**A search among crystals that contain barium for a given longitudinal speed of sound**

Which of 16 crystals that contain barium has a longitudinal speed of sound of 7.58 km/s, within 0.10 km/s? The longitudinal speed of sound is calculated with PET-OMat-S in UPET 0.3.1, one candidate at a time. Each candidate is listed below with its mean atomic mass, which is already known.

```
candidate          structure  mean atomic mass (u)
BaTiFe2O6                 R3                  39.3
BaSrHf2O6             P4/mmm                  67.8
BaZn2B2               I4/mmm                  57.9
BaAl3Cu                 I4mm                  56.4
Ba3SeS2                P-3m1                  92.5
BaZn3Ga                 I4mm                  80.6
BaTaO3      cubic perovskite                  73.3
BaHfAl2O6                 R3                  46.6
BaSi2                  P-3m1                  64.5
BaHfBiSb                 R3m                 161.6
BaMg2Bi2               P-3m1                 120.8
KBaTi2O6               Fm-3m                  36.8
Ba2TaFeO6             P4/mmm                  60.7
Ba2HfSe2S2            I4/mmm                  96.5
K3BaSe2Cl             P4/mmm                  64.0
BaCaLi2As2             P-3m1                  56.9
```

As a guide, earlier data on crystals that contain barium show that the longitudinal speed of sound is mostly lower for those whose mean atomic mass is higher. The first candidate is Ba2HfSe2S2, with a calculated longitudinal speed of sound of 4.01 km/s. The value lies below the target, so KBaTi2O6, whose mean atomic mass is lower at 36.8 u, is calculated next. It gives 7.54 km/s. This matches the target within the tolerance, so this crystal is the one sought.